Task: among 12 crystals that contain gold, find one with a mean nearest-neighbour distance of 2.884 Å ± 0.010 Å. Each candidate is calculated separately with PBEsol in VASP 6.6.1. For all candidates, the mean atomic mass is known in advance:

\begin{tabular}{lrr}
\hline
candidate & structure & mean atomic mass (u) \\
\hline
NaSr2AuO4 & P4/mmm & 57.4 \\
Al5Ga3Au4 & P-43m & 94.3 \\
AuTe2I & Pmma & 144.8 \\
InAuPd2 & P4/mmm & 131.2 \\
InAgAu2 & F222 & 154.2 \\
AuSn8Sb & C222 & 126.8 \\
AuSn2 & fluorite & 144.8 \\
AuPt & Cmmm & 196.0 \\
AuPd3 & Pmm2 & 129.1 \\
Ag3AuSn4 & C2/m & 124.4 \\
In8AuPd & C222 & 122.2 \\
CuAuSn2 & P-31m & 124.5 \\
\hline
\end{tabular}

Guide for the choice: in earlier results for crystals that contain gold, the mean nearest-neighbour distance was mostly larger where the mean atomic mass was higher.

AuPd3 comes first and gives 2.743 Å.

The result is below the target. We move to a higher mean atomic mass and take InAgAu2 (154.2 u), which gives 2.887 Å.

The crystal fits the target 2.884 Å. The search is finished.